Locating a prescribed surface energy within films with (001) faces that contain molybdenum

Which of 11 films with (001) faces that contain molybdenum has a surface energy of 2.952 J/m², within 0.040 J/m²? The surface energy is calculated with PBE in CP2K 2026.2, one candidate at a time. From earlier calculations, the mean nearest-neighbour distance is known for each candidate. The values are:

```
candidate       crystal structure    film  mean nearest-neighbour distance (Å)
MoGe2(001)                   Pnma   8.5 Å                                 2.60
Ni2Mo(001)                   Immm  11.4 Å                                 2.54
WMo(001)                     Imma  13.3 Å                                 2.69
CoMo2S4(001)                 C2/m  16.1 Å                                 2.29
Pt2Mo(001)                   Immm   8.4 Å                                 2.73
CaMoO4(001)                I4_1/a   5.8 Å                                 1.88
ReMo2(001)                   Fmmm   6.6 Å                                 2.66
W2Mo(001)                    Fmmm   6.7 Å                                 2.69
WMo2(001)                    Fmmm  20.0 Å                                 2.71
W3Mo2Si10(001)               Fmmm  11.4 Å                                 2.55
W2MoSi6(001)                 C222  19.8 Å                                 2.53
```

The choice of the next candidate follows a trend from earlier results for films with (001) faces that contain molybdenum: where the mean nearest-neighbour distance is larger, the surface energy is mostly higher as well. The calculation for Ni2Mo(001) comes first and yields 2.559 J/m². Since the value is below the target, the search moves to a larger mean nearest-neighbour distance. WMo(001), at 2.69 Å, yields 3.061 J/m². The last two results define a straight line that reaches the target at a mean nearest-neighbour distance of about 2.66 Å. The next candidate, ReMo2(001) (2.66 Å), gives 2.980 J/m². The crystal meets the criterion, so no further candidate is needed. Total: three runs.